The aim here is to find the biaxial strain in the (0001) plane at which the minimum direct gap of Si3SnC4 (P3m1) equals 3.460 eV to within 0.004 eV. The calculations use G0W0@PBEsol as implemented in VASP 6.6.1. The geometries had been optimized with PBE prior to the calculations reported here. Calculations are available only at 0, +0.75, +1.5 and +2.25 %.

Beginning at +0.75 %, the calculation returns 3.416 eV. The result lies below the target. To find out which way to move, a second run is made at +2.25 %, giving 3.462 eV. This meets the target 3.460 eV within the tolerance, and no further run is needed.